# Finding the share of Ge replaced by Si at which Ni2PdPtGe4 (Pm) reaches a chosen formation energy

The aim is a formation energy of -0.44 eV/atom for Ni2PdPtGe4 (Pm), within 0.01 eV/atom, by changing the share of Ge replaced by Si. Each setting was calculated with PBEsol, using the unnamed plane-wave code. One thing to be aware of is that the setting cannot be varied freely. Runs are possible at 0, 25, 50, 75 and 100 % and at no other values.

The first run, at 25 %, gives -0.48 eV/atom. This is below the target. With only one point it is not clear in which direction to move, so I tried 50 % next, which gives -0.52 eV/atom.

If the value changed linearly, the target would be reached near 0 %. So the next run is at 0 %, the nearest setting available, giving -0.44 eV/atom. That is within the tolerance, so the search stops here.